Which of 8 sheets that contain antimony has an ionisation energy of 6.602 eV, within 0.050 eV? The ionisation energy is calculated with PBE+D3 in Quantum ESPRESSO, one candidate at a time. Geometries come from an earlier relaxation with PBE+D3(BJ). The band gap of each candidate is known from earlier calculations:

\begin{tabular}{lrr}
\hline
candidate & form & band gap (eV) \\
\hline
BiSbTe2Se & 2 layers & 0.4 \\
Sb2TeSe2 & 3 layers & 0.3 \\
BiSbTe3 & 2 layers & 0.5 \\
Bi3SbTe6 & single layer & 0.9 \\
BiSbTeSe2 & single layer & 0.9 \\
BiSbI6 & 2 layers & 2.2 \\
Sb2S3 & 2 layers & 0.5 \\
SbBr3 & 2 layers & 2.4 \\
\hline
\end{tabular}

Among sheets that contain antimony, a larger band gap has mostly gone with a higher ionisation energy in earlier results, and the search uses this.

Starting with BiSbTe3, the ionisation energy comes out at 4.796 eV. Since that is too low, BiSbI6, with a larger band gap of 2.2 eV, is next. Result: 6.135 eV. Below the target. Next is SbBr3, whose band gap is larger at 2.4 eV, with a result of 6.591 eV. This crystal matches the target value 6.602 eV, so the search stops after three runs.